The task is to find, among 10 crystals of three elements, a crystal whose band gap is 4.68 eV to within 0.20 eV. The band gap is computed with PBE0 in the unnamed plane-wave code, one crystal after another.

Below is the mean atomic mass of each candidate, known before the search starts.

\begin{tabular}{lr}
\hline
candidate & mean atomic mass (u) \\
\hline
CdGeAs2 (I-42d) & 84 \\
TlAsS2 (P2\_1/c) & 86 \\
BaTiO3 (R3m) & 47 \\
TlGaSe2 (C2/c) & 108 \\
H4NF (P6\_3mc) & 6 \\
Al2SbP (P-4m2) & 52 \\
CuInS2 (chalcopyrite) & 61 \\
CdSnAs2 (I-42d) & 95 \\
LaAlO3 (R-3c) & 43 \\
BiTeBr (P3m1) & 139 \\
\hline
\end{tabular}

Earlier results for crystals of three elements show that those with a higher mean atomic mass mostly have a smaller band gap. We use this to decide which candidate to try next.

For H4NF, the first crystal we calculate, the band gap is 8.59 eV.

The value exceeds the target. Next is CuInS2, with a higher mean atomic mass, namely 61 u. The calculation gives 1.99 eV.

A linear estimate from the last two points suggests a mean atomic mass near 39 u. The closest remaining candidate is LaAlO3, at 43 u, which gives 5.66 eV.

Drawing a straight line through the last two results, we expect the target at a mean atomic mass of roughly 48 u. We take BaTiO3 (47 u) and obtain 4.64 eV.

That makes it the crystal we set out to find.